Among 9 crystals that contain germanium, we are looking for one whose formation energy is -2.532 eV/atom, to within 0.100 eV/atom. Each candidate is calculated in turn with PBEsol in VASP 6.6.1.

From earlier calculations, we already know the volume per atom of each candidate. The table below lists these values.

```
candidate      structure  volume per atom (Å³)
Si3GeO8             Immm                 8.247
CdCuAgGeTe4          I-4                29.549
NbSiGe2Sn2C2        P3m1                18.718
Li4Hf2SiGeO10      P-4m2                10.987
ZrVGe2            P4/mmm                17.760
Si22GeSn              P1                20.652
Ba3GeSnB6O16          P1                12.174
SiGe2SnO8           P3m1                21.618
Mg2GeH2O5           Imm2                12.312
```

When choosing among crystals that contain germanium, it helps that a larger volume per atom has mostly gone with a higher formation energy in earlier results for such crystals. We let this guide the search. Our first calculation is for Mg2GeH2O5, with a result of -1.980 eV/atom. That is too high, so next we take a crystal with a smaller volume per atom: Si3GeO8, whose volume per atom is 8.247 Å³. It gives -2.546 eV/atom. That makes this crystal the one we wanted, and the search is done.